At which strain along [001] under uniaxial stress does the transverse strain of MgTa2O6 (P4_2/mnm) come to −0.49 %, within 0.05 %? This question is answered here with SevenNet-0 calculations in SevenNet. Only the settings -1.6, -0.8, +0.8 and +1.6 % were available for the runs.

At +0.8 %, the first calculation gives −0.25 %.
It is known that a crystal that is stretched in one direction usually shrinks across it. As the current value was too high, this pointed towards +1.6 %, and that run returned −0.51 %.
Finally, +1.6 % gives −0.51 %, meeting the target of −0.49 % after two runs.
From interpolation between the runs, the setting that gives exactly −0.49 % is about +1.538 %.